### Finding a target maximum zone-centre phonon frequency without LO shift among crystals that contain tantalum

Search among 9 crystals that contain tantalum for a maximum zone-centre phonon frequency without LO shift of 399.9 cm⁻¹, tolerance 6.0 cm⁻¹. Each candidate run separately with optB88-vdW in CP2K. Mean atomic mass for all candidates, known beforehand:

```
candidate,mean atomic mass (u)
TaSe2 (CdI2 type),113
TaN (WC type),97
TaP (rock salt),106
TiTa2MoS8 (Pmm2),64
TaSnS4 (P-6m2),71
TaN (zinc blende),97
TaSi (rock salt),105
TaVMo (P3m1),109
TaS2 (P6_3/mmc),82
```

Among crystals that contain tantalum, earlier results link a higher mean atomic mass to a lower maximum zone-centre phonon frequency without LO shift in most cases. The choice follows this.

Run 1 is TaSnS4. Its maximum zone-centre phonon frequency without LO shift comes out at 380.8 cm⁻¹. Under target, so lower mean atomic mass next. Candidate TiTa2MoS8, mean atomic mass 64 u. Result: 396.1 cm⁻¹. The crystal we looked for is found. The search ends.